The aim is a mean nearest-neighbour distance of 2.331 Å for MgZn3S4 (P3m1), within 0.001 Å. The biaxial strain in the (0001) plane required is searched for with r2SCAN+D3(BJ) in the unnamed code. No settings other than -1.5, -0.75, 0, +0.75 and +1.5 % were considered in the runs.

At +1.5 %, the first run yields 2.343 Å. So far the value is too high. +0.75 % is tried next, since stretching a crystal usually moves its atoms apart. It gives 2.338 Å. The target is estimated at about −0.30 % by a straight line through the last two points. A run at 0 %, the nearest available setting, gives 2.334 Å. Linear estimation from the last two results gives about −0.56 %. At −0.75 %, the nearest setting available, 2.329 Å is obtained. No available setting gives a value within the tolerance. The target of 2.331 Å lies between the results for −0.75 % and 0 %, which are neighbours. Of these, −0.75 % is closer, at 2.329 Å, and a linear estimate places the target at about −0.45 %.